We search 10 crystals that contain titanium for a transverse speed of sound of 5.09 km/s, within 0.08 km/s, calculating one candidate at a time with PET-OMAD-S in UPET.

For reference, the table lists the volume per atom of each candidate, taken from earlier calculations.

```
candidate	structure	volume per atom (Å³)
Ti3WSi5Ge3	P2	14.249
SrTiB4C4	P4/m	9.645
TiVGa5	Pmc2_1	15.426
Ti3VSi3Ge	Pm	14.187
CdTiO3	R-3	11.727
Zr2Ti2NbN5	Immm	10.588
ZrTiSi2	P-6m2	17.483
ZrTi4N5	I4/m	9.846
TiMoSi2	P-6m2	14.593
MgTiB4	Pmmm	8.850
```

To decide which candidate to try, we rely on earlier results for crystals that contain titanium, in which those with a larger volume per atom mostly have a lower transverse speed of sound.

The first candidate is Ti3VSi3Ge, whose transverse speed of sound comes out at 3.15 km/s.

Since the result is below the target, we turn to a crystal with a smaller volume per atom, namely ZrTi4N5 (9.846 Å³). It gives 4.95 km/s.

Drawing a straight line through the last two results, we expect the target near a volume per atom of 9.508 Å³. The closest remaining candidate is SrTiB4C4 (9.645 Å³), which yields 5.05 km/s.

This is the crystal we were looking for, so the search ends here after three runs.